Searching crystals that contain tantalum for a chosen density

The goal is a crystal with a density of 9.85 g/cm³, within 0.30 g/cm³, from a pool of 16 crystals that contain tantalum. Calculations with SevenNet-0, run in SevenNet, check the candidates one by one. The mean atomic mass of every candidate is already known and listed below.

```
candidate    structure  mean atomic mass (u)
Zr2Ta3            R-3m                   145
HfTaMoSi6           P2                    69
TaW2MoN4          P3m1                    88
HfTiTaO6          Imm2                    56
Ta6Mo             C2/m                   169
Ta2SeC           P-6m2                   113
TiTaN2             P-6                    64
TaNb2Ru9         P-3m1                   106
TaPb2BiO6        Fm-3m                    90
Hf4TaNb3Re4       P2/m                   160
Ta2VC3            C2/c                    75
Sc2TaNbO8         Immm                    41
Ta2NbVC2          P3m1                    88
TaInO4           P-4m2                    60
HfTaRe            Imma                   182
HfTaSi2Ge2          C2                    93
```

Within crystals that contain tantalum, earlier results link a higher mean atomic mass to a higher density in most cases. That link steers the choice. First up is Zr2Ta3, which gives 12.13 g/cm³. Since the result is too high, the search turns to Ta2SeC, whose mean atomic mass is lower at 113 u. Its result is 12.63 g/cm³. The value for Ta2SeC moves the wrong way, showing that more than mean atomic mass matters. The search carries on. Since the result is too high, the search turns to HfTaMoSi6, whose mean atomic mass is lower at 69 u. Its result is 7.82 g/cm³. Since the result is too low, the search turns to HfTaSi2Ge2, whose mean atomic mass is higher at 93 u. Its result is 9.56 g/cm³. That is close enough to the target to end the search, after four runs, with this crystal.